The goal here is to find, among 11 crystals of space group P3m1 that contain phosphorus, a crystal with a minimum direct gap of 0.85 eV, within 0.04 eV. Each candidate is calculated separately with LDA in SIESTA. The crystal structures were relaxed beforehand with PBEsol, a different method from the one used for these calculations. The following table shows the known mean atomic mass of each candidate.

```
candidate  mean atomic mass (u)
Al2GaAs2P                  50.8
GaInP2                     61.6
Ga2InP3                    57.9
Ga2BP3                     40.5
AlGa5P6                    46.8
AlGa2P3                    43.2
AlGaInP3                   50.7
AlInP2                     50.9
AlGaIn4P6                  61.8
GaB2PN2                    25.1
NaLi5P2                    15.0
```

Among crystals of space group P3m1 that contain phosphorus, earlier results suggest that the minimum direct gap is mostly smaller when the mean atomic mass is higher. The search makes use of this trend. For AlGa2P3, the first candidate, the calculated minimum direct gap is 1.84 eV. That is too high. Moving to a higher mean atomic mass, we take AlGaIn4P6, whose mean atomic mass is 61.8 u. Its result is 0.61 eV. The linear estimate from the last two results is a mean atomic mass of about 58.2 u. The closest remaining candidate is Ga2InP3, with 57.9 u, and it yields 0.88 eV. With a result this close to 0.85 eV, this crystal is the answer, found after three runs.